This example asks at which biaxial strain in the (001) plane the density of Mo2C (Pbcn) equals 9.179 g/cm³, to within 0.009 g/cm³. We answer it by calculations in MACE 0.3.16 with MACE-MPA-0. Calculations are available only at the following settings: -1, -0.5, 0, +0.5 and +1 %.

At 0 %, the first calculation gives 9.106 g/cm³. The value so far is too low. Since stretching a crystal usually lowers its density, the next setting should lie on the side this indicates, so we try −0.5 %. It gives 9.151 g/cm³. If we draw a straight line through the last two results, it meets the target near −0.81 %. We run at −1 %, the closest setting available, and obtain 9.195 g/cm³. Since −1 % and −0.5 % are adjacent settings and their results bracket 9.179 g/cm³ without either being close enough, no setting satisfies the target. The best we can do is −1 %, which gives 9.195 g/cm³. A straight line through the two results crosses the target near −0.82 %.